Calculations with PET-OMat-S in UPET are used to find the biaxial strain in the (010) plane that brings the volume per atom of TiVO4 (Cmmm) to 10.43 Å³, within 0.01 Å³. Calculations are available only at the following settings: -0.5, 0, +0.5 and +1 %.

At +0.5 %, the first run yields 10.59 Å³.

The value so far is too high. Since stretching a crystal usually gives it more volume, the next run uses -0.5 %, which gives 10.43 Å³.

With this value inside the tolerance, the search is complete after two runs.